### Looking through crystals of space group R3m for the right band gap

We had 9 crystals of space group R3m and wanted one with a band gap of 0.90 eV, give or take 0.09 eV. Each candidate took its own PBEsol+D3(BJ) calculation in GPAW, one after the other. Before any of this, the crystal structures had been relaxed with r2SCAN.

The table below gave the mean atomic mass of each candidate, known before the search started.

```
candidate  mean atomic mass (u)
ZnGaAsS                   60.52
RbBrO3                    42.67
GePb2C                   124.76
GaHgSbTe                 129.92
LiAlO2                    16.48
GaHgSbS                  106.03
Ag6SbPTe6                111.83
CuCSN                     30.41
GaHgSbSe                 117.76
```

Among crystals of space group R3m, earlier results showed a higher mean atomic mass mostly going with a smaller band gap, and that guided which candidate we picked. We picked Ag6SbPTe6 to start with, and it came out at 0.30 eV. The value was too low. Next came GaHgSbS, a crystal with a lower mean atomic mass (106.03 u), and it gave 0.00 eV. For GaHgSbS the value went the wrong way, which showed that mean atomic mass did not tell the whole story. The search continued. Since the result was below the target, we moved to a lower mean atomic mass and took ZnGaAsS (60.52 u), which gave 0.90 eV. That matched the target of 0.90 eV, and the search ended after three runs.